Locating a crystal of required maximum zone-centre phonon frequency without LO shift among crystals that contain tungsten

A crystal is sought among 12 crystals that contain tungsten whose maximum zone-centre phonon frequency without LO shift lies within 20 cm⁻¹ of 238 cm⁻¹. The candidates are calculated in turn with LDA, run in the unnamed plane-wave code. For all candidates the mean atomic mass is known in advance:

| candidate | mean atomic mass (u) |
|---|---|
| VWN2 (P3m1) | 66 |
| Ta2W (P-3m1) | 182 |
| WSi2 (P6/mmm) | 80 |
| WMo2C3 (P-6m2) | 69 |
| HfWC2 (R-3m) | 97 |
| WSb2O6 (Aea2) | 58 |
| Nb2W (P-3m1) | 123 |
| Ta2WN3 (R32) | 98 |
| WMo2 (CdI2 type) | 125 |
| WN (WC type) | 99 |
| Zn6WO8 (Fm-3m) | 47 |
| TiWO4 (Cmmm) | 49 |

For crystals that contain tungsten, earlier results suggest that a higher mean atomic mass usually comes with a lower maximum zone-centre phonon frequency without LO shift, so the choice follows that trend.

First, Ta2W is calculated, with a maximum zone-centre phonon frequency without LO shift of 171 cm⁻¹.

The last value is too low. Choosing a lower mean atomic mass leads to Nb2W, with a mean atomic mass of 123 u, which gives 226 cm⁻¹.

Its result lies within the tolerance, so this is the crystal that was looked for.